Finding the biaxial strain in the (11-20) plane that gives Y2Sc4InN7 (R3m) the band gap we want

This example shows how to search for the biaxial strain in the (11-20) plane that brings the band gap of Y2Sc4InN7 (R3m) to 0.350 eV, within 0.005 eV. Each run is a PBE calculation in Quantum ESPRESSO 7.5. Only the following settings are available for the runs: 0, +1, +2 and +3 %.

Starting at 0 %, we obtain 0.364 eV.

Our first run sat at one end of the range of settings, and the value it gave was too high. The only way forward is towards the other end, so we try +2 % next and obtain 0.307 eV.

Because the target sits between the results at 0 % and +2 %, we run at +1 % next. The result is 0.349 eV.

The result is close enough to the target value of 0.350 eV, so no further runs are needed.

If we interpolate between runs, the value would be exactly 0.350 eV at roughly +0.93 %.

For reference, here are all of the runs from this example, in the order we made them.

```
strain (%)	band gap (eV)
0	0.364
2	0.307
1	0.349
```